Biaxial strain in the (0001) plane needed to reach a target density in Nb2Se3S (P-6m2)

The task is to find the biaxial strain in the (0001) plane at which Nb2Se3S (P-6m2) has a density of 6.054 g/cm³, to within 0.007 g/cm³. The calculations use PBE+D3(BJ) in the unnamed code. The runs were limited to 0, +0.5, +1 and +1.5 %, and any answer has to be chosen from among these settings.

The first run, at +1 %, gives 6.005 g/cm³. The value so far is too low. Since stretching a crystal usually lowers its density, the next setting to try is 0 %, which gives 6.097 g/cm³. A linear estimate from the last two results puts the target near +0.47 %. We run the closest available setting, +0.5 %, and obtain 6.050 g/cm³. This is within the tolerance, so the search ends here.